Calculations with MACE-MPA-0+D3(BJ) in MACE 0.3.16 show at which biaxial strain in the (0001) plane the mean nearest-neighbour distance of HfSeS (P3m1) comes to 2.5774 Å, within 0.0008 Å. The calculations can be done at -1, -0.5, 0, +0.5 and +1 % only.

A first run at 0 % gives 2.5738 Å. The value so far is too low. It is known that stretching a crystal usually moves its atoms apart. The next run therefore used +0.5 % and gave 2.5777 Å.

The result lies within the tolerance. No further runs are needed. An interpolation between the runs gives about +0.462 % for exactly 2.5774 Å.